This search concerns 12 crystals of two elements, of which one with a band gap within 0.30 eV of 4.03 eV is to be found. Each candidate is evaluated separately in Quantum ESPRESSO with r2SCAN. Prior to these calculations, the structures had been relaxed using PBE.

The table below lists the candidates together with their mean atomic mass, which is available beforehand.

```json
[
  {"candidate": "KCl", "structure": "CsCl type", "mean atomic mass (u)": 37.27},
  {"candidate": "MoSi2", "structure": "fluorite", "mean atomic mass (u)": 50.71},
  {"candidate": "AlN", "structure": "rock salt", "mean atomic mass (u)": 20.49},
  {"candidate": "CaF2", "structure": "fluorite", "mean atomic mass (u)": 26.02},
  {"candidate": "Al2O3", "structure": "R-3c", "mean atomic mass (u)": 20.39},
  {"candidate": "TaO2", "structure": "rutile", "mean atomic mass (u)": 70.98},
  {"candidate": "Si3N4", "structure": "I-43d", "mean atomic mass (u)": 20.04},
  {"candidate": "MgO", "structure": "Pm-3n", "mean atomic mass (u)": 20.15},
  {"candidate": "Zr8O13", "structure": "R-3", "mean atomic mass (u)": 44.66},
  {"candidate": "RuSi2", "structure": "fluorite", "mean atomic mass (u)": 52.41},
  {"candidate": "Mo5Si3", "structure": "I4/mcm", "mean atomic mass (u)": 70.50},
  {"candidate": "NbP", "structure": "WC type", "mean atomic mass (u)": 61.94}
]
```

For crystals of two elements, earlier results indicate that the band gap is mostly smaller where the mean atomic mass is higher. The candidates are chosen on this basis.

Starting with CaF2, a value of 7.79 eV was obtained. Since the value was above the target, MoSi2 was tried next, with a higher mean atomic mass of 50.71 u. The result was 0.00 eV. A linear estimate from the last two points places the target near a mean atomic mass of 37.94 u. The closest remaining candidate is KCl, at 37.27 u, which yielded 5.47 eV. Joining the last two results by a straight line, the target corresponds to a mean atomic mass of approximately 40.81 u. The calculation for Zr8O13, the nearest remaining candidate at 44.66 u, gave 0.85 eV. The search was ended without a match. On the basis of the results so far and the rule that guided the search, the wanted crystal is expected to have a mean atomic mass between 37.27 u and 44.66 u, but none of the untried candidates falls in that range. The closest result was obtained for KCl, at 5.47 eV.